### Picking a crystal by minimum optical phonon frequency among crystals that contain osmium

Which of 8 crystals that contain osmium has a minimum optical phonon frequency of 129 cm⁻¹, within 2 cm⁻¹? The minimum optical phonon frequency is calculated with PBEsol in Quantum ESPRESSO, one candidate at a time. Known from earlier calculations, the mean nearest-neighbour distance of each candidate is given in the following table.

| candidate | mean nearest-neighbour distance (Å) |
|---|---|
| ZrOs2 (P6_3/mmc) | 2.6959 |
| OsS2 (Pa-3) | 2.2793 |
| OsP2 (Pnnm) | 2.2745 |
| Mg2OsH6 (Fm-3m) | 1.8352 |
| OsSb2 (Pnnm) | 2.6251 |
| Sr2OsH6 (Fm-3m) | 1.9357 |
| OsAs2 (Pnnm) | 2.4433 |
| OsP4 (P2_1/c) | 2.2134 |

In earlier results for crystals that contain osmium, crystals with a larger mean nearest-neighbour distance mostly show a lower minimum optical phonon frequency. That is the rule used here to select candidates. As a first candidate, OsP4 gives 144 cm⁻¹. Since the result is too high, we pick a crystal with a larger mean nearest-neighbour distance, namely OsS2 (2.2793 Å), and get 142 cm⁻¹. Too high. A larger mean nearest-neighbour distance is needed, so OsAs2 (2.4433 Å) is next, giving 130 cm⁻¹. Here the search ends, since this is the crystal we wanted.